**Volume per atom of Al3Ga2Sb5 (Cm) as a function of biaxial strain in the (001) plane**

For Al3Ga2Sb5 (Cm), we look for the biaxial strain in the (001) plane at which the volume per atom equals 29.5 Å³ within a tolerance of 0.1 Å³. The answer is found by running PBE calculations in VASP at several settings. Calculations in this data set can be run only at -4.5, -3, -1.5 and 0 %, and no intermediate settings are available.

Starting at -4.5 %, the value obtained is 28.5 Å³. The result up to here was too low. Given that stretching a crystal usually gives it more volume, the appropriate next setting was -1.5 %, and it gave 29.6 Å³.

That result lies close enough to the target of 29.5 Å³, and no further runs were needed. By interpolation between the calculated points, the value would be exactly 29.5 Å³ at about -1.77 %.